The task is to find the biaxial strain in the (010) plane at which ZnCd2C3N6 (C2/m) has a density of 4.59 g/cm³, within 0.01 g/cm³, using PBEsol in the unnamed plane-wave code. Calculations are available only at -1, 0, +1 and +2 %.

The first result, at 0 %, is 4.69 g/cm³.

The value so far is too high. Since stretching a crystal usually lowers its density, the next setting is +2 %, which gives 4.60 g/cm³.

This meets the target of 4.59 g/cm³ within the tolerance after two runs.